Finding the pressure at which the lattice parameter b of LaHO (Fddd) is 9.3682 Å, within 0.0300 Å, took several PBE calculations in the unnamed plane-wave code, which I describe below. Runs are possible only at 0, 3, 6, 9 and 12 GPa, so that is the set of settings to choose from.

I started at 12 GPa and got 8.9869 Å.

The value so far was too low, and since pressure usually shortens the lattice parameters, the next setting had to lie on the side that corrects this. I chose 9 GPa, which gave 9.1126 Å.

From a linear estimate based on the last two runs, the target should lie near 2.9 GPa, so I went to the nearest available setting, 3 GPa, and got 9.3758 Å.

Since this lies within the tolerance, the search was complete after three runs.